### Al2Ga3InN6 (Cm): share of Ga replaced by Sc needed for a given mean nearest-neighbour distance

Al2Ga3InN6 (Cm), mean nearest-neighbour distance. Want 1.9284 Å, within 0.0020 Å. Will scan share of Ga replaced by Sc. PET-OMat-S+D3(BJ) calculations in UPET. The available settings are 0, 33.3, 66.7 and 100 %. Nothing in between can be run.

Started at 66.7 %. Result: 1.9596 Å. Too high. Probe at 100 % to find the direction. It gives 1.9763 Å. A line through the last two points hits the target near 4 %. Closest option is 0 %. Got 1.9273 Å. Close enough to 1.9284 Å. Search done after three runs.